Searching among crystals of two elements for a target Young's modulus

The target is a Young's modulus of 228 GPa, within 9 GPa, among 16 crystals of two elements. Calculations with PET-OMat-S in UPET 0.3.1 were done for one candidate at a time.

The table below lists the volume per atom of each candidate, taken from earlier calculations.

```
candidate            volume per atom (Å³)
Co5Pd3 (C2/m)                        12.7
MgAg (CsCl type)                     18.5
CuRh3 (Pmmm)                         13.6
VRu (CsCl type)                      13.6
Na9Pb4 (Cmcm)                        30.5
FePd (WC type)                       13.9
Mg2Co (CdI2 type)                    17.1
ZrC (P6_3/mmc)                       15.4
SiGe9 (Imm2)                         23.5
PtRu3 (Cu3Au type)                   14.2
NiO (rock salt)                       9.4
InCo (CsCl type)                     15.3
Fe3Ge (Fm-3m)                        11.6
ThFe2 (cubic Laves)                  16.7
Na2O (Pn-3m)                         21.5
TaAl2 (Cmmm)                         16.2
```

Earlier results for crystals of two elements show that those with a larger volume per atom mostly have a lower Young's modulus, and this was used to guide the choice of candidates. The search started with VRu, giving a Young's modulus of 187 GPa. The result falls short of the target, so Fe3Ge was chosen for its smaller volume per atom (11.6 Å³). It gives 179 GPa. Contrary to the rule of thumb, Fe3Ge is further from the target, so other factors besides the volume per atom must play a part. The search continues. Since the result is too low, I moved to NiO, whose volume per atom is smaller at 9.4 Å³, and this gives 231 GPa. This lies close enough to the target of 228 GPa, so the search ended with this crystal after three runs.